Using optB86b-vdW in VASP 6.6.1, we search for the share of B replaced by Al at which the band gap of BN (P-6m2) equals 1.90 eV within 0.10 eV. Relaxation of the structures was done earlier, with rVV10. The available settings are limited to 0, 16.7, 66.7, 83.3 and 100 %.

We start at 16.7 % and obtain 3.77 eV. This is too high, and one run does not show which way to go, so a second run follows at 83.3 %. It gives 2.20 eV.

A straight line through the last two runs reaches the target at about 96 %. The nearest available setting, 100 %, gives 1.92 eV. This is within tolerance of the target, so the search ends.